At which strain along [0001] under uniaxial stress does the mean nearest-neighbour distance of Sn3N4 (P6_3/m) reach 2.0605 Å, give or take 0.0010 Å? Calculations with PBE in VASP 6.6.1 can answer that. The possible settings are -3, -1.5, 0, +1.5 and +3 %. Runs at other values are not an option.

The search opens at −1.5 %, with a result of 2.0470 Å. The value so far is too low. Since stretching a crystal usually moves its atoms apart, the next setting to try is +1.5 %, which gives 2.0556 Å.

A linear estimate from the last two runs points to about +3.2 %. The nearest setting we can use is +3 %, and it gives 2.0600 Å. With this result inside the tolerance, the search is complete after three runs.